# Searching crystals that contain platinum for a target Young's modulus

The question is which of 13 crystals that contain platinum has a Young's modulus of 204.42 GPa, within 5.00 GPa. I calculated candidates one at a time using PET-OMat-S in UPET.

I collected the volume per atom of the candidates from earlier calculations in this table:

\begin{tabular}{lr}
\hline
candidate & volume per atom (Å³) \\
\hline
CaAgPt4 (Cmmm) & 19.59 \\
MnFe2CoPt2 (P4/mmm) & 13.47 \\
MnAl5Co2CuPt (Pm) & 12.83 \\
FeCo4Pt3 (I4/mmm) & 12.98 \\
Ni2PtRuSi2Ge2 (P1) & 14.17 \\
Al3CoPtIr (P4mm) & 13.39 \\
Ti4Ni4PtSi2Ge (Pm) & 13.86 \\
TaPt2Mo5 (P-4m2) & 15.98 \\
AgAu2Pt3 (C2) & 16.63 \\
MnFe2Ni4Pt (Pmm2) & 12.07 \\
MnFePdPt (Pmmm) & 14.38 \\
PtSi (zinc blende) & 19.94 \\
Mn2Fe2Ni3Pt9 (I4/mmm) & 14.14 \\
\hline
\end{tabular}

Earlier results for crystals that contain platinum show that those with a larger volume per atom mostly have a lower Young's modulus. I used this to guide the choice.

I began with CaAgPt4 and got 98.56 GPa. Below the target, so I went to a smaller volume per atom. TaPt2Mo5 (15.98 Å³) gives 204.67 GPa. That is close enough to 204.42 GPa, so the search ends with this crystal.